Which share of Si replaced by C gives Si3Ge5 (P-43m) the desired formation energy

Target: a formation energy of 0.527 eV/atom for Si3Ge5 (P-43m), within 0.030 eV/atom. Setting: share of Si replaced by C. Method: PBEsol in VASP 6.6.1. Calculations are available only at 0, 33.3, 66.7 and 100 %.

Run one uses 0 % and gives 0.012 eV/atom. The search began at an end of the available settings. That result falls short of the target. The next candidate is 66.7 %, on the only side left. It yields 0.510 eV/atom. The target is reached within the tolerance. In total, two runs were made.